Calculations with r2SCAN, performed in VASP 6.6.1, are used to locate the pressure at which H11C16N3 (P-1) has a band gap of 1.884 eV, within 0.020 eV. All structures entered the calculations already relaxed, the relaxation having been done with HSE06+D3. Calculations are available only at the following settings: 0, 1, 2, 3 and 4 GPa.

At 0 GPa, the starting point, the calculation returns 2.016 eV. With the extreme setting of the first run giving too high a result, every remaining candidate lay on a single side of it. Of these, 2 GPa was tried next, and the calculation returned 1.799 eV. A straight line through the previous two results meets the target at approximately 1.2 GPa. Running at the nearest available setting, 1 GPa, gives 1.889 eV. The result falls within the tolerance, which concludes the search.

For reference, all of the runs discussed so far are collected in the following table, in the sequence in which they were made.

\begin{tabular}{lr}
\hline
pressure (GPa) & band gap (eV) \\
\hline
0 & 2.016 \\
2 & 1.799 \\
1 & 1.889 \\
\hline
\end{tabular}